Objective: identify which of 12 crystals that contain bismuth has a maximum zone-centre phonon frequency without LO shift of 187.79 cm⁻¹, within 8.00 cm⁻¹. The maximum zone-centre phonon frequency without LO shift is calculated for one candidate at a time with PBE+D3(BJ) in VASP 6.6.1.

Values of mean nearest-neighbour distance for all candidates are available from earlier calculations and are given in the table.

| candidate | structure | mean nearest-neighbour distance (Å) |
|---|---|---|
| AlBiO3 | R3c | 1.98 |
| SnPbBiP | R3m | 2.67 |
| BiI3 | R-3 | 3.09 |
| BiCl3 | C2/m | 2.74 |
| InBi3Se3S3 | R3m | 2.79 |
| BiSBr | Pnma | 2.77 |
| Li2AuBi | F-43m | 2.89 |
| CuBi2 | I4/mmm | 2.94 |
| BiAsTe2Se | R3m | 2.92 |
| Bi2S3 | R-3m | 2.78 |
| BiSbI6 | R3 | 3.04 |
| NbBiSe4 | P-6m2 | 2.75 |

Earlier results for crystals that contain bismuth show that those with a larger mean nearest-neighbour distance mostly have a lower maximum zone-centre phonon frequency without LO shift. This guides the choice of candidates. Starting with BiI3, the calculation yields a maximum zone-centre phonon frequency without LO shift of 136.56 cm⁻¹. Since the value falls short of the target, the search moves to a smaller mean nearest-neighbour distance. BiSbI6, at 3.04 Å, gives 151.33 cm⁻¹. To raise the result, CuBi2 is chosen, whose mean nearest-neighbour distance is smaller (2.94 Å). Its value is 108.22 cm⁻¹. CuBi2 moves the result in the wrong direction. The rule based on mean nearest-neighbour distance does not hold in this case, and the search is continued. To raise the result, InBi3Se3S3 is chosen, whose mean nearest-neighbour distance is smaller (2.79 Å). Its value is 254.10 cm⁻¹. Linear estimate: target at mean nearest-neighbour distance ≈ 2.86 Å. Nearest remaining candidate: Li2AuBi, mean nearest-neighbour distance 2.89 Å. Result: 292.78 cm⁻¹. For Li2AuBi, the deviation from the target increased, against the expected tendency. This shows that mean nearest-neighbour distance is not the only factor. The search proceeds. To lower the result, BiAsTe2Se is chosen, whose mean nearest-neighbour distance is larger (2.92 Å). Its value is 191.27 cm⁻¹. This crystal meets the criterion, which concludes the search.